The question is this. At what strain along [110] under uniaxial stress does the density of Fe5Co6NiPt2 (P4mm) reach 11.21 g/cm³, within 0.01 g/cm³? We answer it with EAM calculations in LAMMPS 22 Jul 2025. Only a fixed set of settings is allowed: -1.5, 0, +1.5 and +3 %.

To begin, we take 0 %. This yields 11.18 g/cm³. The current value is too low. It is known that stretching a crystal usually lowers its density. This points towards −1.5 %, which gives 11.23 g/cm³. Here no setting is good enough. The target, 11.21 g/cm³, lies between the results for −1.5 % and 0 %, which are neighbours. Both are outside the tolerance. Of the two, −1.5 % comes closest with 11.23 g/cm³. Interpolating linearly, the target would be reached at about −0.9 %.